The task: find the biaxial strain in the (001) plane at which WMoSe2S2 (Pm) has a mean nearest-neighbour distance of 2.452 Å, within 0.001 Å. We calculate with PBE+D3(BJ) in the unnamed code. The answer has to come from a fixed set of settings, because runs are possible only at -1, 0, +1 and +2 %.

We start with 0 % and obtain 2.446 Å. The value so far is too low. Since stretching a crystal usually moves its atoms apart, we move to +1 %, which gives 2.452 Å. The result matches 2.452 Å within the tolerance, which ends the search.